**Finding the biaxial strain in the (100) plane that gives Zn5TeSe4 (I-4m2) a wanted mean nearest-neighbour distance**

For Zn5TeSe4 (I-4m2), we look for the biaxial strain in the (100) plane that brings the mean nearest-neighbour distance to 2.4978 Å, within 0.0020 Å. Each setting is calculated with PBE, using VASP 6.6.1. The available settings are -2, -1, 0, +1 and +2 %. Runs at other values are not possible.

We start at 0 % and obtain 2.5110 Å. Current value: too high. Because stretching a crystal usually moves its atoms apart, the search moves toward -1 %. Result: 2.4968 Å. With this, the target 2.4978 Å is met within the tolerance. The search is complete.